The target is a density of 6.010 g/cm³ for HfSnTe2S2 (Imma), with an accepted deviation of 0.020 g/cm³. The required biaxial strain in the (001) plane is found from a series of rev-vdW-DF2 calculations in CP2K. Calculations can be performed only at -2.4, -1.2, 0, +1.2 and +2.4 %.

The initial setting is 0 %, for which the calculation gives 6.069 g/cm³.
The value obtained so far is too high. Since stretching a crystal usually lowers its density, the next run is made with +2.4 %, which gives 5.930 g/cm³.
From a linear estimate based on the last two results, the target is expected near +1.0 %. The closest setting that can be used is +1.2 %, where 5.996 g/cm³ is obtained.
With this result inside the tolerance, the search is complete after three runs.

All runs described above are listed in the table below in the order in which they were carried out.

| strain (%) | density (g/cm³) |
|---|---|
| 0 | 6.069 |
| 2.4 | 5.930 |
| 1.2 | 5.996 |